# Searching among crystals that contain tantalum for a prescribed entropy at 298 K

Calculations with PET-OMAD-S in UPET 0.3.1 are performed on one candidate at a time to find which of 9 crystals that contain tantalum has an entropy at 298 K of 34.20 J/(K·mol of atoms), within 0.60 J/(K·mol of atoms).

For all candidates the mean atomic mass is available beforehand, as given below.

```
candidate         mean atomic mass (u)
TaVN2 (P-6m2)                     65.0
TaW2N3 (R32)                      98.4
Ta2Si (I4/mcm)                   130.0
TaRh2Ir (P4/mmm)                 144.7
HfTaNbC3 (I4mm)                   81.4
Hf3TaC4 (Pm-3m)                   95.6
TaRuW2 (F-43m)                   162.4
TaV3 (Fm-3m)                      83.4
TaNbW2 (F-43m)                   160.4
```

Earlier results indicate that, within crystals that contain tantalum, the entropy at 298 K mostly rises with the mean atomic mass: those with a higher mean atomic mass have a higher entropy at 298 K. The search was directed on this basis. For Ta2Si, the first crystal calculated, the entropy at 298 K comes out as 31.47 J/(K·mol of atoms). The result lies below the target. Accordingly, TaRh2Ir, whose mean atomic mass of 144.7 u is higher, is calculated next and gives 32.80 J/(K·mol of atoms). Linear estimation based on the previous two results points to a mean atomic mass of about 160.2 u. Accordingly, TaNbW2, with 160.4 u, is calculated next, giving 34.65 J/(K·mol of atoms). The target of 34.20 J/(K·mol of atoms) is reached within the tolerance, and the search was completed after three runs with this crystal.